Among 14 crystals that contain tungsten, we search for one with a maximum zone-centre phonon frequency without LO shift of 928.40 cm⁻¹ within 30.00 cm⁻¹, calculating each candidate separately with r2SCAN in the unnamed plane-wave code.

The mean atomic mass of each candidate is already known and listed below.

<table>
<tr><th>candidate</th><th>structure</th><th>mean atomic mass (u)</th></tr>
<tr><td>PtWGe2</td><td>Heusler</td><td>131</td></tr>
<tr><td>TaWMoC2</td><td>R3m</td><td>97</td></tr>
<tr><td>NbW4</td><td>R-3m</td><td>166</td></tr>
<tr><td>NbAl6W</td><td>P4/mmm</td><td>55</td></tr>
<tr><td>HfWC</td><td>P3m1</td><td>125</td></tr>
<tr><td>WMo</td><td>CsCl type</td><td>140</td></tr>
<tr><td>VW3N4</td><td>P-6m2</td><td>82</td></tr>
<tr><td>MgCd2WO6</td><td>I4/m</td><td>53</td></tr>
<tr><td>SrW2O6</td><td>C2/m</td><td>61</td></tr>
<tr><td>VWCN</td><td>P3m1</td><td>65</td></tr>
<tr><td>TiWN</td><td>Pmn2_1</td><td>82</td></tr>
<tr><td>AlWS4</td><td>Cmmm</td><td>57</td></tr>
<tr><td>Nb2W3</td><td>I4/mmm</td><td>147</td></tr>
<tr><td>K2WO4</td><td>C2/m</td><td>47</td></tr>
</table>

To guide the choice, we use a trend from earlier results for crystals that contain tungsten: those with a higher mean atomic mass mostly have a lower maximum zone-centre phonon frequency without LO shift. We begin with TiWN and obtain 615.33 cm⁻¹. As the value falls short of the target, the next candidate should have a lower mean atomic mass. This is K2WO4, at 47 u, which gives 941.73 cm⁻¹. Since this crystal meets the target, the search is complete after two runs.